**Shortest interatomic distance of KF (rock salt) as a function of isotropic strain**

r2SCAN calculations in the unnamed plane-wave code locate the isotropic strain that gives KF (rock salt) a shortest interatomic distance of 2.66 Å, within 0.01 Å. The setup permits calculations at -5.94, -3, -2.09, 0, +4.05 and +4.79 % and at no other settings.

A first calculation at +4.05 % returns 2.77 Å.

The current result is too high, and stretching the lattice lengthens the bonds. The search therefore tries -3 % next and obtains 2.58 Å.

A straight line through the last two runs reaches the target at about -0.03 %. The nearest available setting is 0 %, which gives 2.66 Å.

The result lies within the tolerance, which ends the search after three runs.